We want to find the biaxial strain in the (11-20) plane at which Al2AsP (R3m) has a band gap of 1.48 eV, to within 0.03 eV, using G0W0@PBE calculations in VASP. These calculations start from structures previously relaxed with PBEsol. Calculations are available only at the following settings: -3.6, -2.4, -1.2 and 0 %.

The search opens with a run at 0 %, which gives 2.06 eV. Starting at the limit of the range, the first run gave too high a value. The remaining settings all lie on one side of it. Of these, -1.2 % comes next. Its run gives 1.93 eV. Since the last step helped but fell short, we take a further step to -2.4 %, which gives 1.73 eV. A linear estimate from the last two points puts the target near -3.9 %, so we run at -3.6 %, the closest setting, and obtain 1.47 eV. The result lies within the tolerance of the target value, so no further runs are needed.